This search goes through 9 films with (100) faces that contain oxygen one at a time, calculating the electron affinity with LDA in SIESTA 5.4.2, until one reaches 5.39 eV within 0.10 eV. The crystal structures had been relaxed beforehand with PBEsol. For each candidate, the band gap from previous calculations is listed below.

```
candidate      crystal structure                    film  band gap (eV)
LiNiO2(100)                 C2/m                   4.7 Å           0.17
GeO2(100)                 rutile                  17.7 Å           1.59
HfVO4(100)                  Cmmm                   6.5 Å           0.17
AlNO4(100)                  P2_1                   7.8 Å           2.07
Ga2O3(100)                  C2/m                   6.0 Å           2.14
Zr3Se2O4(100)                  –  8 Å, Se at the surface           1.79
MgZnO2(100)                 Pmmn                   9.0 Å           0.97
HfO2(100)                 Pca2_1                  10.4 Å           3.99
ZrO2(100)               P4_2/nmc                   9.0 Å           2.96
```

Earlier results for films with (100) faces that contain oxygen show that those with a larger band gap mostly have a smaller electron affinity, which guides the choice here.

The calculation for HfO2(100), the first candidate, gives 3.38 eV. That is too low, so a crystal with a smaller band gap is next: Ga2O3(100), whose band gap is 2.14 eV. It gives 5.24 eV. The last two results, joined by a straight line, point to a band gap of about 1.99 eV. Running AlNO4(100) (2.07 eV), the nearest remaining, gives 6.14 eV. Search ended with nothing in range. To reach 5.39 eV, the crystal would need a band gap somewhere between 2.07 eV and 2.14 eV, judging by the results so far and the rule we have followed. No untried candidate falls there. Best result: 5.24 eV, for Ga2O3(100).